Finding the biaxial strain in the (11-20) plane that gives ZnTe (wurtzite) the wanted density

The goal is to find the biaxial strain in the (11-20) plane at which the density for ZnTe (wurtzite) comes to 5.30 g/cm³, within 0.01 g/cm³. I ran HSE06 calculations in the unnamed code at several settings. Only 0, +1, +2 and +3 % are available as settings for the runs, so intermediate values can't be checked directly.

The first run, at 0 %, gives 5.52 g/cm³.

The current value is too high, and stretching a crystal usually lowers its density. That makes +2 % the sensible next step. It gave 5.38 g/cm³.

A straight line through the last two runs hits the target at about +3.1 %. The nearest setting available is +3 %, which gives 5.30 g/cm³.

Good enough, as it's inside the tolerance, and the search ends there.

Here are all the runs described above, in the order I ran them:

```
strain (%)	density (g/cm³)
0	5.52
2	5.38
3	5.30
```